This search looks for the share of Ga replaced by Sn that brings the lattice parameter a of CaGa (Cmcm) to 4.47 Å, to within 0.03 Å, using PBEsol calculations in VASP 6.6.1. The set of permitted settings is limited to 0, 8.33, 12.5 and 25 %.

The initial run is made at 12.5 % and gives 4.16 Å. This is too low, and one run does not show which way to go. A second run at 25 % gives 4.45 Å. The target of 4.47 Å is met within the tolerance after two runs.